### Selecting a crystal with a set Young's modulus from crystals with the cubic perovskite structure

Which of 10 crystals with the cubic perovskite structure has a Young's modulus of 374.4 GPa, within 10.0 GPa? Candidates are calculated one at a time with r2SCAN in VASP.

From earlier calculations, the candidates have the following values of mean nearest-neighbour distance:

| candidate | mean nearest-neighbour distance (Å) |
|---|---|
| KCaF3 | 2.393 |
| CaSiO3 | 1.935 |
| HfPbO3 | 2.225 |
| LaGaO3 | 2.102 |
| YAlO3 | 1.992 |
| KCoF3 | 2.184 |
| CsSnCl3 | 3.017 |
| CsPbCl3 | 3.059 |
| CsGeCl3 | 2.851 |
| BaGeO3 | 2.123 |

Within crystals with the cubic perovskite structure, candidates with a larger mean nearest-neighbour distance have mostly shown a lower Young's modulus in earlier results, which directs the selection.

First, CsGeCl3 is calculated. Its Young's modulus is 43.4 GPa. Since the value is too low, the next candidate is CaSiO3, whose mean nearest-neighbour distance is smaller (1.935 Å). Result: 415.3 GPa. A straight line through the last two results puts the target at a mean nearest-neighbour distance of about 2.036 Å. Of the remaining candidates, YAlO3 comes nearest (1.992 Å) and gives 376.9 GPa. This crystal is the one sought, and the search ends.